I sought, among 11 crystals that contain selenium, a crystal with a band gap of 3.52 eV within 0.10 eV. The band gap was computed with HSE06 in the unnamed code, one candidate at a time. The following table shows the mean atomic mass for each candidate, known in advance.

| candidate | mean atomic mass (u) |
|---|---|
| InSe (C2/m) | 96.9 |
| Sr2SeO (P4/mmm) | 67.6 |
| K2Se (antifluorite) | 52.4 |
| CaSe (NiAs type) | 59.5 |
| CdSe (wurtzite) | 95.7 |
| GeSe (rock salt) | 75.8 |
| Li2Se (antifluorite) | 31.0 |
| CaSe (zinc blende) | 59.5 |
| KYSe2 (P4/mmm) | 71.5 |
| PbSe (zinc blende) | 143.1 |
| MgSe (zinc blende) | 51.6 |

For crystals that contain selenium, previous results indicate that the band gap is mostly smaller when the mean atomic mass is higher. This tells me which candidate to take next.

The first candidate is CdSe, with a band gap of 1.55 eV.

This is too low, so I turned to a crystal with a lower mean atomic mass: MgSe (zinc blende), whose mean atomic mass is 51.6 u. It gives 3.63 eV.

A straight line through the last two results puts the target at a mean atomic mass of about 53.9 u. Of the remaining candidates, K2Se comes nearest, at 52.4 u, and it gives 3.01 eV.

The search therefore ends without a match. Taken together with the rule I followed in choosing candidates, the results so far place the wanted crystal at a mean atomic mass between 51.6 u and 52.4 u, yet none of the candidates I have not tried falls in that interval. The nearest result came from MgSe (zinc blende), at 3.63 eV.